### Setting the lattice parameter c of Si7Ge4C3 (Imm2) by varying the pressure

Our question concerns Si7Ge4C3 (Imm2): which pressure yields a lattice parameter c of 34.89 Å within 0.04 Å? We proceed by running LDA calculations in CP2K. Calculations are available only at 0, 2.5, 5 and 10 GPa, so the answer has to be one of these settings.

A first calculation at 0 GPa yields 35.17 Å. 2.5 GPa is the next choice: the value is too high, and pressure usually shortens the lattice parameters. It yields 34.97 Å. Moving in the same direction again, to 10 GPa, gives 34.46 Å. The target lies between the results at 2.5 GPa and 10 GPa, so the next run is at 5 GPa, between the two. It gives 34.79 Å. Neither 2.5 GPa nor 5 GPa gives a result within the tolerance, although 34.89 Å lies between their results and the two are adjacent settings. The best we can report is 2.5 GPa, with 34.97 Å. A linear estimate places the target near 3.6 GPa.

Here, in the order they were made, are all the runs discussed above.

| pressure (GPa) | c (Å) |
|---|---|
| 0 | 35.17 |
| 2.5 | 34.97 |
| 10 | 34.46 |
| 5 | 34.79 |